# Screening of crystals of two elements for a target density

Of 11 crystals of two elements, one is sought whose density comes to 1.68 g/cm³, within 0.30 g/cm³. Each candidate is calculated in turn with PBE in the unnamed plane-wave code. For each candidate, the mean atomic mass is already available:

| candidate | structure | mean atomic mass (u) |
|---|---|---|
| AlH2 | Cmmm | 9.7 |
| Sc5Mo | F-43m | 53.5 |
| CoSn3 | Cu3Au type | 103.8 |
| LuC | zinc blende | 93.5 |
| B3As | P1 | 26.8 |
| HgTe | P6_3/mmc | 164.1 |
| Mo3Si | P6_3/mmc | 79.0 |
| TaPb | rock salt | 194.1 |
| Cd8H | R-3m | 100.0 |
| SnCl3 | ReO3 type | 56.3 |
| BeH2 | P4_1 | 3.7 |

The search is guided by a trend seen in earlier results for crystals of two elements: where the mean atomic mass is higher, the density is mostly higher as well.

The calculation for Mo3Si comes first and yields 8.76 g/cm³.

Since the value lies above the target, BeH2 is chosen next for its lower mean atomic mass of 3.7 u. It yields 0.68 g/cm³.

A linear estimate from the last two results points to a mean atomic mass of about 13.0 u. The closest remaining candidate is AlH2, at 9.7 u, which gives 1.80 g/cm³.

This crystal meets the target of 1.68 g/cm³ within the tolerance and is the one that was looked for.